For HfTi2CN2 (P3m1), a mean nearest-neighbour distance of 2.124 Å is wanted, within 0.007 Å. The biaxial strain in the (11-20) plane that gives it is found from PBE calculations in CP2K 2026.2. Only the settings -4.5, -3, -1.5 and 0 % are available for runs.

The starting point is 0 %. There, 2.173 Å is found. The present value is too high. The side to search is set by a known relation: stretching a crystal usually moves its atoms apart. Accordingly -1.5 % is used. It yields 2.142 Å. The target is placed at about -2.4 % by a straight line through the last two runs. The run at -3 %, the nearest setting, gives 2.109 Å. No setting meets the tolerance. The target of 2.124 Å lies between the results of -3 % and -1.5 %, which are neighbours among the available settings. Neither result is close enough. The nearest is obtained with -3 %, at 2.109 Å. A straight line between the two results reaches the target at about -2.3 %.